### Search over biaxial strain in the (001) plane for a target density of Fe3Co7 (Amm2)

It is to be determined at which biaxial strain in the (001) plane the density of Fe3Co7 (Amm2) is 8.528 g/cm³, with a tolerance of 0.010 g/cm³. EAM calculations in LAMMPS are used for this. The runs are limited to -1, 0, +1 and +2 %, and no other settings can be calculated.

A first run was made at 0 %, giving 8.603 g/cm³.
The result so far is too high. Given that stretching a crystal usually lowers its density, the appropriate next setting is +1 %, and the value obtained with it is 8.533 g/cm³.
As the target is reached within the tolerance, the search is stopped. Two runs were made in all.